# Selecting from crystals that contain lanthanum a crystal with a chosen band gap

Among 12 crystals that contain lanthanum, we look for one whose band gap is 3.15 eV, to within 0.10 eV. Each candidate is calculated in turn with PBEsol, using the unnamed code. The table below lists the volume per atom of each candidate, as known from earlier calculations.

```json
[
  {"candidate": "LaPd3", "structure": "Cu3Au type", "volume per atom (Å³)": 17.884},
  {"candidate": "La2NiSiTe6", "structure": "P4/mmm", "volume per atom (Å³)": 27.520},
  {"candidate": "LaBi2", "structure": "Cmce", "volume per atom (Å³)": 31.810},
  {"candidate": "La3Gd3Ga2O10", "structure": "Fmm2", "volume per atom (Å³)": 14.559},
  {"candidate": "LaYO3", "structure": "R32", "volume per atom (Å³)": 15.661},
  {"candidate": "La2Zn", "structure": "I4/mcm", "volume per atom (Å³)": 26.951},
  {"candidate": "Na2La2Sn3O10", "structure": "I4/mmm", "volume per atom (Å³)": 13.970},
  {"candidate": "LaLuAl2O6", "structure": "P4/mmm", "volume per atom (Å³)": 10.240},
  {"candidate": "SrLa3As3S", "structure": "P-6m2", "volume per atom (Å³)": 32.938},
  {"candidate": "LaIrP", "structure": "I4_1md", "volume per atom (Å³)": 20.067},
  {"candidate": "LaScNb2O8", "structure": "Cm", "volume per atom (Å³)": 13.262},
  {"candidate": "Sr2LaNbO6", "structure": "Fm-3m", "volume per atom (Å³)": 15.699}
]
```

Among crystals that contain lanthanum, a larger volume per atom has mostly gone together with a smaller band gap in earlier results, and the search makes use of this. The search starts with LaBi2. Its band gap is 0.00 eV. The value falls short, so we pick Sr2LaNbO6, whose volume per atom is smaller at 15.699 Å³. It yields 3.09 eV. This crystal is therefore the one we were looking for.